Search for a specific minimum direct gap among crystals that contain cadmium

The aim was to find, among 11 crystals that contain cadmium, a crystal whose minimum direct gap is 1.911 eV to within 0.050 eV. Each candidate was calculated separately using PBE in CP2K. Structural relaxation was carried out separately, with r2SCAN, prior to these calculations. The mean atomic mass of each candidate is already known and is listed below.

| candidate | mean atomic mass (u) |
|---|---|
| CdSnO3 (C2/m) | 55.82 |
| Cd6TeSe2S3 (Cm) | 88.02 |
| Mg3Zn2Cd3S8 (Pm) | 49.84 |
| MgCd4Te4S (Cm) | 101.64 |
| Zn4Cd2Te3S3 (Cm) | 80.44 |
| CdSnO3 (R-3) | 55.82 |
| ZnCd2WN4 (Pc) | 66.26 |
| ZnCdTe2 (P3m1) | 108.25 |
| MgCdGePbO6 (R3) | 51.25 |
| Ca3Zn2CdSe3S3 (P31m) | 58.04 |
| MgCdS2 (P3m1) | 50.21 |

Earlier results for crystals that contain cadmium show that those with a higher mean atomic mass mostly have a smaller minimum direct gap, and this is used to guide the choice of candidates.

For the first candidate, CdSnO3 (R-3), the minimum direct gap comes out as 1.275 eV.

That is too low, so the next candidate should have a lower mean atomic mass: MgCdS2, at 50.21 u. It gave 1.926 eV.

This crystal is accordingly the one that was being looked for, and no further candidates need to be examined.